For ScSb (rock salt), the share of Sb replaced by Bi that gives a Debye temperature of 274 K, within 3 K, is sought with PET-OMAD-S calculations in UPET. Runs can be made at 0, 25, 50, 75 and 100 % and at no other settings.

The search starts at 100 % and gets 232 K.

The first run sat at the edge of the settings and fell short. Only one side is left to try. 75 % comes next and yields 245 K.

A straight line through the last two runs reaches the target at about 19 %. The nearest available setting, 25 %, gives 272 K.

This is within tolerance. Result: 272 K at 25 %, after three runs.